The mean nearest-neighbour distance of HfWO5 (I4mm) should come to 1.877 Å, within 0.001 Å. I search over the pressure, with PBE in VASP. The available settings are 0, 1.5, 3, 4.5 and 6 GPa, and nothing in between.

The first run, at 0 GPa, gives 1.879 Å.

Current result: too high. Because pressure usually brings the atoms closer together, the next setting is 1.5 GPa. It gives 1.873 Å.

I found no setting within the tolerance. Between the neighbours 0 GPa and 1.5 GPa the result passes 1.877 Å, at about 0.5 GPa if I draw a straight line. The nearer of the two is 0 GPa, with 1.879 Å.